The task is to find which of 10 crystals that contain mercury has a Young's modulus of 36.8 GPa, within 0.5 GPa. The Young's modulus is computed with PET-OMat-S in UPET 0.3.1, one candidate at a time.

From earlier calculations, the mean nearest-neighbour distance of each candidate is already known:

```
candidate           mean nearest-neighbour distance (Å)
MgCd3Hg3Te7 (R3m)                                2.8638
ZnCd2Hg2Se5 (Imm2)                               2.6387
Mg3HgSe2S2 (Cmm2)                                2.5260
CdHgS2 (P-4m2)                                   2.5775
GaCuHg2Te4 (I-4)                                 2.6777
Mn3HgTe4 (P-3m1)                                 2.8845
MgCd3HgSe5 (Cm)                                  2.6519
Zn2Hg2SeS3 (P3m1)                                2.4448
Hg7SeS6 (Imm2)                                   2.6019
MgHgTeSe (Pmm2)                                  2.7014
```

For crystals that contain mercury, previous results indicate that the Young's modulus mostly falls as the mean nearest-neighbour distance rises: a larger mean nearest-neighbour distance tends to mean a lower Young's modulus. The choice of candidate follows this trend.

The first candidate is Zn2Hg2SeS3, and its Young's modulus comes out at 56.9 GPa. That is above the target, so the next candidate should have a larger mean nearest-neighbour distance: MgHgTeSe, whose mean nearest-neighbour distance is 2.7014 Å. It gives 36.6 GPa. That result is within the tolerance, so this crystal is the one sought.